The aim is to find the share of La replaced by Y at which LaSe (rock salt) has a mean nearest-neighbour distance of 2.9248 Å to within 0.0080 Å, using PET-OMAD-S in UPET. The settings open to us are limited to 0, 25, 50, 75 and 100 %.

Starting at 100 %, we obtain 2.8448 Å. The opening run used the end setting and fell short. Only one side of the range is left to try, so the next run uses 75 %, giving 2.8882 Å.

From the last two runs, a linear estimate gives roughly 54 %. The run at 50 %, the closest available, yields 2.9291 Å. That is within the tolerance of the target, so the search stops here.